At which biaxial strain in the (001) plane does the in-plane stress of SrTiO3 (cubic perovskite) come to 3.059 GPa, to within 0.600 GPa? Calculations with PBE in VASP are used to find out. Only the settings -1.6, -0.8, +0.8 and +1.6 % can be run.

The search starts at -1.6 %, with a result of -6.092 GPa. More stretching needs more tensile stress, and the value so far is too low. The next run accordingly uses -0.8 % and yields -2.913 GPa. A straight line through the last two points meets the target at about +0.70 %, so the next run is at +0.8 %, the nearest available setting. It gives 2.678 GPa. The result is within the tolerance, so no further runs are needed. Total: three runs.